GePb5C4 (R3m): finding the pressure that gives the wanted density

Here we look for a pressure that brings the density of GePb5C4 (R3m) to 10.06 g/cm³. The tolerance is 0.03 g/cm³. The runs use LDA in CP2K 2026.2. The calculations can be done at 0, 1.5, 3 and 6 GPa. No other settings are available.

At 0 GPa, the first run gives 10.00 g/cm³. The last value was too low. Since pressure raises the density, the right move is toward 1.5 GPa. The result there is 10.17 g/cm³. The target of 10.06 g/cm³ is bracketed by 0 GPa and 1.5 GPa, which are neighbouring settings. Both results still fall outside the tolerance. We report 0 GPa as the closest, with 10.00 g/cm³. If we draw a straight line between the two results, the target sits at about 0.5 GPa.